Finding a target c-axis lattice thermal conductivity at 300 K among crystals of four elements

Search among 8 crystals of four elements for a c-axis lattice thermal conductivity at 300 K of 4.5 W/(m K), within 0.9 W/(m K). Each c-axis lattice thermal conductivity at 300 K is calculated separately, with r2SCAN in the unnamed code.

The table lists the transverse speed of sound of each candidate. The values come from earlier calculations.

```
candidate    structure  transverse speed of sound (km/s)
Al3GaIn2Sb6       P3m1                              2.40
AlIn2AsP2         P3m1                              2.89
AlGaIn2O6        P-6m2                              3.80
ScGaIn2O6        P-6m2                              3.45
ZnCd3Te2Se2       P3m1                              1.63
Mg2ZnCdO4         P3m1                              2.80
AlGaIn4N6         P3m1                              3.24
Al2GaSbAs2        P3m1                              3.02
```

Among crystals of four elements, earlier results link the two properties. When the transverse speed of sound is higher, the c-axis lattice thermal conductivity at 300 K is mostly higher. The choice follows this.

Start with Mg2ZnCdO4. Result: 8.1 W/(m K).

The last result is too high. So a crystal with a lower transverse speed of sound is next: Al3GaIn2Sb6, with 2.40 km/s. It gives 7.5 W/(m K).

Since the result is too high, the next candidate has a lower transverse speed of sound. This is ZnCd3Te2Se2, with 1.63 km/s. Its result: 4.6 W/(m K).

This crystal matches the target 4.5 W/(m K). The search stops after three runs.